Looking for the biaxial strain in the (001) plane that gives Na2Te (antifluorite) the wanted volume per atom

We want the volume per atom of Na2Te (antifluorite) at 32.563 Å³, within 0.050 Å³, and need the biaxial strain in the (001) plane that gets us there. Method: PET-OMat-S, program: UPET 0.3.1. The available settings are limited to -2.4, -1.6, -0.8 and 0 %, and the answer must be sought among these.

Starting point 0 %, result 32.891 Å³. With the value too high and knowing that stretching a crystal usually gives it more volume, we step over to −1.6 %. That run gives 32.269 Å³. Drawing a straight line through the last two points puts the target near −0.84 %. So next is −0.8 %: 32.598 Å³. This falls within the tolerance of the target, and the search ends after three runs.

Below is the full list of runs described above, kept in run order.

\begin{tabular}{lr}
\hline
strain (\%) & volume per atom (Å³) \\
\hline
0 & 32.891 \\
-1.6 & 32.269 \\
-0.8 & 32.598 \\
\hline
\end{tabular}